Which of 12 films with (110) faces has a surface energy of 0.36 J/m², within 0.03 J/m²? The surface energy is calculated for one candidate at a time, with SevenNet-l3i5+D3(BJ) in SevenNet 0.13.0. For each candidate, the mean nearest-neighbour distance has already been calculated. These values are collected in the following table.

| candidate | crystal structure | film | mean nearest-neighbour distance (Å) |
|---|---|---|---|
| SrCl2(110) | fluorite | 7.3 Å | 2.962 |
| MgTe(110) | zinc blende | 20.7 Å | 2.752 |
| NaF(110) | rock salt | 6.6 Å | 2.244 |
| InAs(110) | zinc blende | 8.6 Å | 2.647 |
| GaAs(110) | zinc blende | 10.1 Å | 2.444 |
| CsRbClF(110) | P4mm | 12.6 Å | 2.860 |
| ZrPtSn(110) | half-Heusler | 6.8 Å | 2.704 |
| MgSiAs2(110) | I-42d | 4.2 Å | 2.354 |
| GeO2(110) | rutile | 6.3 Å | 1.835 |
| CuInS2(110) | I-42d | 3.9 Å | 2.312 |
| RbBr(110) | rock salt | 12.4 Å | 3.439 |
| CaSe(110) | rock salt | 8.4 Å | 2.851 |

Earlier results for films with (110) faces show that those with a larger mean nearest-neighbour distance mostly have a lower surface energy. This guides the choice of the next candidate.

The search opens with ZrPtSn(110). Its surface energy is 1.66 J/m².

This is too high, so a crystal with a larger mean nearest-neighbour distance is chosen next: SrCl2(110), with a mean nearest-neighbour distance of 2.962 Å. It gives 0.40 J/m².

The value is above the target, which points to a larger mean nearest-neighbour distance. Accordingly, RbBr(110) (mean nearest-neighbour distance 3.439 Å) is calculated and gives 0.27 J/m².

In total, three runs were carried out. Their results, like the rule used to choose candidates, indicate that the wanted crystal should have a mean nearest-neighbour distance between 2.962 Å and 3.439 Å. Since no untried candidate lies within these bounds, the search stops at this point. The nearest value obtained was 0.40 J/m², for SrCl2(110).